# Progress report: pressure and the volume per atom of PdTe2 (CdI2 type)

For PdTe2 (CdI2 type), I want to know at which pressure the volume per atom equals 24.92 Å³ to within 0.09 Å³. I run GPAW 26.7.0 with PBE at a series of settings to find out. For this question I am limited to the settings 0, 1, 2 and 3 GPa, and I cannot place runs between them.

My first calculation was at 0 GPa. The result is 25.10 Å³.

The value so far was too high. Since pressure lowers the volume per atom, I moved to 2 GPa, on the side this points to, and obtained 24.27 Å³.

Between 0 GPa and 2 GPa the value must pass the target, so I calculated at 1 GPa next and got 24.66 Å³.

Neither 0 GPa nor 1 GPa gives a result within the tolerance, although they are neighbouring settings and the target of 24.92 Å³ lies between their results. The nearest I can get is 0 GPa, with 25.10 Å³. By a straight line between the two results, the target would be reached at about 0.4 GPa.